This section follows a search for the pressure that gives ZnSiN2 (P-6m2) a lattice parameter c of 5.348 Å, within 0.008 Å, the lattice parameter c being calculated with LDA in CP2K 2026.2. At our disposal are runs at the settings 0, 1.5, 3 and 6 GPa and at no others, and it is within this set that the answer has to be found.

The first run, at 6 GPa, gives 5.181 Å. It is known that pressure usually shortens the lattice parameters. With the current value too low, this fixes the side on which the search must continue, and the run with 1.5 GPa returned 5.300 Å.

A straight line through the last two runs reaches the target at about -0.3 GPa. The nearest available setting is 0 GPa, which gives 5.349 Å. This meets the target 5.348 Å within the tolerance, which concludes the search after three runs.